The aim here is a band gap of 2.402 eV for In2SiGeO7 (Cm), to within 0.004 eV, by adjusting the strain along [100] under uniaxial stress. Each trial is a calculation with PBEsol in VASP 6.6.1. The calculations can only be carried out at a fixed set of settings, namely -1.5, -0.75, 0, +0.75 and +1.5 %.

The search opens at 0 %, with a result of 2.457 eV.
Since the result lies above the target and one run says nothing about the trend, a second run follows at +1.5 %. The result is 2.402 eV.
With this, the target of 2.402 eV is met within the tolerance, and no further runs are needed.